## Selection from crystals of space group Cc for a given band gap

Which of 8 crystals of space group Cc has a band gap of 0.959 eV, within 0.080 eV? Band gap is calculated one candidate at a time with PBEsol in GPAW with local orbitals.

The candidates, with mean atomic mass as already known:

```
candidate,mean atomic mass (u)
LiAsSe2,59.95
Al2GaSb3,81.49
BaSeS,82.79
BaTeSe,114.63
LiPSe2,48.96
TiSiN2O,23.99
Ge2PNO,41.25
Cu2SnS3,57.00
```

For crystals of space group Cc, earlier results link a higher mean atomic mass mostly to a smaller band gap, which guides the next choice.

1. Start with Ge2PNO. Its band gap is 2.200 eV.
2. The result is too high, so Al2GaSb3 follows, its mean atomic mass higher at 81.49 u. Result 0.947 eV.

This crystal lies within tolerance of the target, and the search is complete.